We look for a crystal with a substitution energy of 5.7 eV, give or take 0.2 eV, among 13 phosphorus-doped crystals. Each candidate is calculated in turn with SevenNet-l3i5 in SevenNet. The table below gives the change in volume per atom for each candidate, taken from earlier calculations.

```
candidate   crystal structure                     defect  change in volume (%)
CuAsS                    Pnma  P-doped, cell of 24 atoms                   0.0
Al2O3                    R-3c  P-doped, cell of 40 atoms                   4.6
Ga3InO6                    Cm  P-doped, cell of 30 atoms                   5.0
ScZnGaO4                  R3m  P-doped, cell of 28 atoms                   3.9
SrCu2S2                I4/mmm  P-doped, cell of 25 atoms                   0.7
PdSe2                    Pa-3  P-doped, cell of 24 atoms                  -1.2
GaN               zinc blende  P-doped, cell of 32 atoms                   3.5
ZrHfAl4C5                 R3m  P-doped, cell of 33 atoms                   3.1
TiO2                   P3_121  P-doped, cell of 27 atoms                   0.4
CaFe2As2               I4/mmm  P-doped, cell of 25 atoms                  -1.2
NaInSe2                  R-3m  P-doped, cell of 28 atoms                  -0.4
Nb4N5                    I4/m  P-doped, cell of 36 atoms                   1.7
In5AgSe4S4              P-42m  P-doped, cell of 28 atoms                  -1.4
```

Earlier results for phosphorus-doped crystals show that those with a larger change in volume per atom mostly also have a higher substitution energy. We used this to guide the choice of candidates.

The first candidate is P-doped NaInSe2, and its substitution energy comes out as 1.5 eV. Since the value is too low, the next choice is P-doped ZrHfAl4C5, with a larger change in volume per atom of 3.1 %. Its result is 0.0 eV. Against expectation, P-doped ZrHfAl4C5 took us further from the target. The change in volume per atom is clearly not the only factor, so we keep searching. Since the value is too low, the next choice is P-doped Al2O3, with a larger change in volume per atom of 4.6 %. Its result is 9.1 eV. The next candidate is chosen with a straight line through the last two results, which meets the target at a change in volume per atom of about 4.0 %. This is closest to P-doped ScZnGaO4 (3.9 %), which gives 5.6 eV. Since this crystal meets the target, we stop here.